Finding the biaxial strain in its plane that gives SnPbO2 (single layer) a chosen band gap

The target is a band gap of 2.397 eV for SnPbO2 (single layer), within 0.020 eV, and the variable to adjust is the biaxial strain in its plane. Each run was a calculation with LDA (VWN) in FLEUR. The geometries come from an earlier relaxation with PBE. The calculations were limited to the settings 0, +1, +2 and +4 %. Any answer therefore refers to one of these values rather than to a point in between.

At +2 %, the first calculation gives 2.182 eV.

The value is below the target, but with only one result the direction is unclear, so I tried +1 % next, which gives 2.292 eV.

The last two runs, joined by a straight line, point to about 0.0 %. At 0 %, the closest setting to that, the value is 2.409 eV.

Since this is within the tolerance, the search stopped at this point, having taken three runs.